## Identifying a crystal with a prescribed density among crystals that contain tellurium

To find a crystal among 11 crystals that contain tellurium whose density equals 2.5 g/cm³ within 0.2 g/cm³, we calculated the density candidate by candidate using PBEsol in Quantum ESPRESSO 7.5. The mean atomic mass of each candidate is already known and is listed in the following table.

| candidate | structure | mean atomic mass (u) |
|---|---|---|
| Mg5TeS4 | R3m | 37.74 |
| Cd4Te3Se | P6_3mc | 113.93 |
| Ca4TeSe3 | Pm-3m | 65.60 |
| SnSb2Te4 | I-4m2 | 124.66 |
| CdHgTeSe | P4/mmm | 129.89 |
| ZnSnTeSe | Pm | 97.67 |
| CaTeO4 | I4_1/a | 38.61 |
| Cd4TeS3 | P3m1 | 84.18 |
| CdHgTeSe | Pmm2 | 129.89 |
| HgTe | zinc blende | 164.09 |
| Zn3Cd2TeS4 | R3m | 67.68 |

For crystals that contain tellurium, a higher mean atomic mass has mostly been found alongside a higher density in earlier results, which informed the order in which candidates were examined.

The initial calculation, for Ca4TeSe3, gives 4.1 g/cm³. This is above the target, so we turned to a crystal with a lower mean atomic mass, namely Mg5TeS4 (37.74 u), which gives 2.6 g/cm³. This candidate is accordingly the crystal in question, which brought the search to an end.